## V (bcc): setting the volume per atom by share of V replaced by Zr

Goal of this search: a volume per atom of 13.25 Å³ for V (bcc), with a tolerance of 0.50 Å³. The setting varied is share of V replaced by Zr. Calculations use MACE-MPA-0 in MACE 0.3.16. We may pick from 0, 25, 50, 75 and 100 %. No other setting can be run.

Run one is at 100 %. It yields 23.32 Å³.
Because the first run sat at the end of the range and came out too high, only one side can be searched. 75 % is tried next. It yields 20.77 Å³.
Next comes a linear estimate. The last two runs point to about 1 %. At 0 %, the closest setting, the result is 13.22 Å³.
This is within the tolerance. The search ends.